A target formation energy among crystals of four elements

The task: find one of 9 crystals of four elements whose formation energy is −0.29 eV/atom, within 0.05 eV/atom. We calculate candidates one by one with PBE in GPAW. Earlier calculations give the mean nearest-neighbour distance of each candidate. The table lists them.

```json
[
  {"candidate": "Hf2TaC2N", "structure": "P-3m1", "mean nearest-neighbour distance (Å)": 2.272},
  {"candidate": "HgSnAsN", "structure": "P3m1", "mean nearest-neighbour distance (Å)": 2.290},
  {"candidate": "Ta2PtWGe4", "structure": "Pm", "mean nearest-neighbour distance (Å)": 2.590},
  {"candidate": "Mg2ZrGeO6", "structure": "R3", "mean nearest-neighbour distance (Å)": 1.979},
  {"candidate": "Ca2ZnGe3H2", "structure": "Pm", "mean nearest-neighbour distance (Å)": 2.074},
  {"candidate": "Cu3AgAu2Sn2", "structure": "Amm2", "mean nearest-neighbour distance (Å)": 2.797},
  {"candidate": "YScAl2N4", "structure": "P4mm", "mean nearest-neighbour distance (Å)": 2.006},
  {"candidate": "ZnCd2Te2Se", "structure": "P3m1", "mean nearest-neighbour distance (Å)": 2.666},
  {"candidate": "VWMo2Si8", "structure": "I-4m2", "mean nearest-neighbour distance (Å)": 2.589}
]
```

For crystals of four elements, earlier results link the two properties: when the mean nearest-neighbour distance is larger, the formation energy is mostly higher. We choose candidates with this in mind.

The search begins with YScAl2N4, at a formation energy of −1.29 eV/atom. Below the target. Next comes Hf2TaC2N, with a larger mean nearest-neighbour distance of 2.272 Å. It gives −1.17 eV/atom. We need a higher value, so we move to a larger mean nearest-neighbour distance. Ta2PtWGe4 has 2.590 Å and gives 0.06 eV/atom. A straight line through the last two results puts the target at a mean nearest-neighbour distance of about 2.500 Å. VWMo2Si8 comes nearest among those left, with 2.589 Å. It gives −0.43 eV/atom. We stop the search after four runs. The results and the rule behind the search say that the wanted crystal should have a mean nearest-neighbour distance between 2.589 Å and 2.590 Å. None of the untried candidates lies there. Among the crystals tried, VWMo2Si8 comes closest, at −0.43 eV/atom.